A screen of films with (11-20) faces by surface energy

Our aim was to find a candidate among 9 films with (11-20) faces with a surface energy within 0.1 J/m² of 0.6 J/m². The calculations were done one crystal at a time in UPET with PET-OMat-S.

We start from the mean nearest-neighbour distances of the candidates, which were calculated before:

```
candidate         crystal structure    film  mean nearest-neighbour distance (Å)
CdPb4Te4S(11-20)                R3m   4.4 Å                                 2.90
RbLaO2(11-20)                  R-3m   5.6 Å                                 2.48
SrZnGaPt(11-20)                 R3m   4.4 Å                                 2.68
InCuAgPd(11-20)                P3m1   4.6 Å                                 2.61
GaAuTe2(11-20)                  R3m   6.8 Å                                 2.64
CoNi(11-20)                    R-3m   6.1 Å                                 2.38
CrCuS2(11-20)                   R3m   6.9 Å                                 2.25
NiAuSn2(11-20)                P-3m1  10.4 Å                                 2.61
Al3Co(11-20)                   R-3m   8.4 Å                                 2.49
```

For films with (11-20) faces, a larger mean nearest-neighbour distance usually goes along with a lower surface energy, based on earlier results. This helped us choose the next candidate.

First we calculated Al3Co(11-20): 1.3 J/m².

Since this is too high, the next candidate should have a larger mean nearest-neighbour distance. We chose SrZnGaPt(11-20) (2.68 Å) and got 0.7 J/m².

That is close enough, so this is the one.